Search over biaxial strain in the (0001) plane for a set minimum direct gap in Ga3InSe2S2 (P3m1)

This brief seeks the biaxial strain in the (0001) plane that brings the minimum direct gap of Ga3InSe2S2 (P3m1) to 1.19 eV within 0.02 eV, using LDA in FLEUR MaX-R8.1. Structures come from an earlier relaxation with PBE+D3(BJ). Calculations are restricted to -2.25, -1.5, -0.75 and 0 %, with no values in between.

A first run at 0 % yields 0.70 eV. The first run used a setting at one end of the available range, and its value was too low. Only settings on one side therefore remain, and the next is -0.75 %, which gives 0.86 eV.

From the last two runs, a linear estimate places the target at roughly -2.30 %. The run at -2.25 %, the nearest setting, yields 1.18 eV. That is close enough to 1.19 eV, and the search finishes here.